Finding the thickness of a film with (10-10) faces at which InP (wurtzite) reaches a target band gap

Goal: find the thickness of a film with (10-10) faces that gives InP (wurtzite) a band gap of 1.04 eV, to within 0.04 eV. Method: PBEsol in Quantum ESPRESSO 7.5. The setting is limited to a fixed set. It can take 3.6, 7.2, 10.8 and 14.4 Å, and nothing in between.

Starting at 3.6 Å gives 1.73 eV. The first run used the setting at one end of the range, and its value came out too high. Only settings on one side remain, so 7.2 Å is next. It gives 1.17 eV.

That moved toward the target but did not reach it. We continue to 14.4 Å, which gives 0.91 eV. The runs at 7.2 Å and 14.4 Å lie on opposite sides of the target. A setting between them, 10.8 Å, gives 1.02 eV. This is within the tolerance. The search ends after four runs.